To identify which of 11 crystals that contain potassium has a maximum zone-centre phonon frequency without LO shift of 273.73 cm⁻¹, within 30.00 cm⁻¹, candidates are calculated singly with MACE-MPA-0 in MACE. Previously calculated values of mean nearest-neighbour distance are as follows.

<table>
<tr><th>candidate</th><th>structure</th><th>mean nearest-neighbour distance (Å)</th></tr>
<tr><td>K2MgZrO4</td><td>F-43m</td><td>2.39</td></tr>
<tr><td>K2TaVO6</td><td>Fm-3m</td><td>2.11</td></tr>
<tr><td>K6TaNbS16</td><td>C2</td><td>2.39</td></tr>
<tr><td>K3Sb</td><td>Fm-3m</td><td>3.65</td></tr>
<tr><td>K2ScTa2O8</td><td>P4/mmm</td><td>2.22</td></tr>
<tr><td>KInO2</td><td>R-3m</td><td>2.29</td></tr>
<tr><td>KTi2PC</td><td>P4mm</td><td>2.30</td></tr>
<tr><td>KAgIBr</td><td>R3m</td><td>3.10</td></tr>
<tr><td>KNaTaNbO6</td><td>R3</td><td>2.05</td></tr>
<tr><td>KHf2BiS6</td><td>P4/mmm</td><td>2.67</td></tr>
<tr><td>KTaAlBiO6</td><td>P4mm</td><td>2.08</td></tr>
</table>

As a guide, earlier data on crystals that contain potassium show that the maximum zone-centre phonon frequency without LO shift is mostly lower for those whose mean nearest-neighbour distance is larger.

1. The calculation for K2ScTa2O8, chosen first, gives a maximum zone-centre phonon frequency without LO shift of 837.09 cm⁻¹.
2. The value lies above the target, so KAgIBr, whose mean nearest-neighbour distance is larger at 3.10 Å, is calculated next. It gives 117.11 cm⁻¹.
3. Since the value falls short of the target, a crystal with a smaller mean nearest-neighbour distance is chosen next. This is KHf2BiS6, at 2.67 Å, which gives 414.96 cm⁻¹.

The search ends without a match. From the results so far and the rule that guided the search, the wanted crystal should have a mean nearest-neighbour distance between 2.67 Å and 3.10 Å, but none of the untried candidates lies in that interval. The closest result was that of KHf2BiS6, at 414.96 cm⁻¹.